## Which of the crystals of two elements reaches the wanted maximum atomic spin moment

The question here is which of 16 crystals of two elements has a maximum atomic spin moment of 3.1 μB, within 0.1 μB. The maximum atomic spin moment is calculated for one candidate at a time with PBE in CP2K 2026.2. The following table gives the density of states near the Fermi level of the candidates, taken from calculations made earlier.

| candidate | structure | DOS within 0.2 eV of the Fermi level (states/eV per atom) |
|---|---|---|
| MnO | P4_2/mmc | 0.481 |
| AlCo | Pmmn | 0.863 |
| Mn2Sn | P6_3/mmc | 0.617 |
| FeSn2 | P4/mmm | 0.449 |
| Fe2Si | P6_3/mmc | 0.921 |
| Fe7Ni | P4/mmm | 0.944 |
| Fe2Au3 | I4/mmm | 0.681 |
| CrSb | NiAs type | 0.506 |
| FePt | CsCl type | 1.282 |
| NbMn | Cmmm | 1.169 |
| Fe3Co | P4/mmm | 0.485 |
| VPt3 | Cu3Au type | 1.118 |
| CrTe | rock salt | 0.388 |
| MnAs | NiAs type | 0.555 |
| Ni3Au | Cu3Au type | 1.677 |
| Fe3Ni5 | Pmm2 | 0.969 |

Earlier results for crystals of two elements indicate that a higher density of states near the Fermi level mostly goes with a smaller maximum atomic spin moment, and the workflow uses this to choose among the candidates.

Beginning with AlCo, the workflow obtains a maximum atomic spin moment of 0.2 μB. Since the result lies below the target, a crystal with a lower density of states near the Fermi level is taken next: CrTe, at 0.388 states/eV per atom, which gives 4.3 μB. From the last two points, a linear estimate suggests a density of states near the Fermi level of roughly 0.527 states/eV per atom. The candidate nearest to this is CrSb, with 0.506 states/eV per atom, and its result is 3.5 μB. Drawing a straight line through the two most recent results places the target near a density of states near the Fermi level of 0.565 states/eV per atom. The nearest remaining crystal is MnAs, at 0.555 states/eV per atom, which yields 3.6 μB. Against the rule of thumb, the result for MnAs lies further from the target than before, so the density of states near the Fermi level does not account for everything. The search proceeds. With the last result too high, Fe2Au3 is chosen next for its higher density of states near the Fermi level of 0.681 states/eV per atom. Its calculation gives 3.1 μB. With this value the crystal meets the requirement, and no further candidates need to be calculated.